## Finding the strain along [010] under uniaxial stress that gives Hf2TiMoC4 (C2/m) the wanted volume per atom

The aim here is to find the strain along [010] under uniaxial stress at which Hf2TiMoC4 (C2/m) has a volume per atom of 11.199 Å³, within 0.005 Å³. The calculations use r2SCAN in VASP. Runs exist for -1.5, -1, -0.5 and 0 % and for no other settings.

We start at 0 %, which gives 11.263 Å³.

The value so far is too high. Since stretching a crystal usually gives it more volume, the next setting to try is -1 %, which gives 11.198 Å³.

That counts as a match for the target, and the search ends here after two runs.